## Ge2TeS (R3m): ionisation energy controlled by thickness of a film with (11-20) faces

Question: at which thickness of a film with (11-20) faces does the ionisation energy of Ge2TeS (R3m) reach 4.903 eV, within 0.010 eV? Calculations with HSE06@PBE in GPAW 26.7.0 answer it. Before these calculations, each structure was relaxed with PBEsol. Runs are possible only at the following settings: 4, 6, 8 and 10 Å.

First run: 6 Å, giving 5.011 eV.

Since the value is too high and the direction is not yet known, the next run is at 4 Å. It gives 5.180 eV.

That step went the wrong way. At 8 Å, on the other side, the result is 4.989 eV.

The last step went the right way but not far enough. The next run, at 10 Å, gives 4.909 eV.

The target 4.903 eV is met within the tolerance, and the search ends.